This section identifies a crystal among 16 crystals of space group R3c whose minimum optical phonon frequency equals 119 cm⁻¹ within 3 cm⁻¹. Each candidate is calculated in turn with MACE-MPA-0 in MACE 0.3.16.

Earlier calculations give the following values of bulk modulus for the candidates.

```
candidate  bulk modulus (GPa)
AlInSe3                    61
ScAlO3                    180
CuSnO3                    167
CuGeSe3                    59
RuBiO3                    123
ZrCdO3                    159
VGaO3                     190
GaInS3                     59
DyGaO3                    128
AlInS3                     81
NaBiO3                     86
LiBiO3                     80
AlInO3                    167
LiTaO3                    118
YInO3                     145
AlInC3N6                  102
```

The choice follows a trend from earlier results: among crystals of space group R3c, a higher bulk modulus mostly comes with a higher minimum optical phonon frequency.

Our first calculation, for GaInS3, gives 48 cm⁻¹. The value falls short of the target. We therefore choose DyGaO3, whose bulk modulus is higher at 128 GPa, and obtain 117 cm⁻¹. This crystal fulfils the criterion, which concludes the search.